This section determines, by r2SCAN calculations in VASP 6.6.1, the biaxial strain in the (001) plane for which the minimum direct gap of TaAlO4 (I-4m2) is 2.93 eV, within 0.01 eV. Calculations can be carried out only at the following settings: -3, -2, -1 and 0 %.

The search begins at 0 %, where the result is 2.98 eV. At the limit of the range the value obtained was higher than required. The search therefore moves inward to -1 %, for which the calculation gives 2.93 eV. As this is within the tolerance of the target value, no further runs were made. The search required two runs.